The strain along [100] under uniaxial stress at which NbVO4 (Cmmm) has a volume per atom of 10.630 Å³ (tolerance 0.010 Å³) is determined from a series of PBEsol calculations with the unnamed plane-wave code. Calculations are available only at -4.5, -3, -1.5 and 0 %.

The first run, at 0 %, gives 10.760 Å³. It is known that stretching a crystal usually gives it more volume. As the value so far is too high, the search continued with −1.5 %. The result was 10.668 Å³. Since the change was in the right sense but too small, −3 % is tried next, giving 10.600 Å³. Neither −3 % nor −1.5 % gives a result within the tolerance, although the target 10.630 Å³ lies between their results and no setting lies between them. The better of the two is −3 %, at 10.600 Å³. The linear estimate for the target is about −2.3 %.